The search looks among 13 crystals of space group R-3m for one with a band gap of 3.58 eV ± 0.10 eV. Candidates are calculated one by one with LDA in GPAW.

The candidates and their formation energies, as obtained in earlier calculations, are as follows.

| candidate | formation energy (eV/atom) |
|---|---|
| Li4IN | −0.834 |
| K2ICl | −1.942 |
| SiPb3S8 | −0.241 |
| La2AlGaAg4 | −0.279 |
| SrHfN2 | −1.720 |
| SrMgO2 | −2.866 |
| ZrHf | 0.045 |
| Al2BiP | −0.126 |
| MgCdSe2 | −0.854 |
| NiPd | 0.087 |
| Sn2AsI | −0.322 |
| NaYF4 | −3.891 |
| KScO2 | −3.136 |

Earlier results for crystals of space group R-3m show that those with a higher formation energy mostly have a smaller band gap. This guides the choice of candidates. The first candidate is ZrHf, with a band gap of 0.00 eV. Since the value is below the target, the next candidate has a lower formation energy: SrHfN2 at −1.720 eV/atom, giving 0.15 eV. Below target, so the search moves to NaYF4, with a lower formation energy (−3.891 eV/atom), and obtains 6.81 eV. Joining the last two results by a straight line gives a formation energy of roughly −2.838 eV/atom. Among those left, SrMgO2 is nearest at −2.866 eV/atom. It yields 3.54 eV. This crystal meets the target of 3.58 eV, and the search stops here.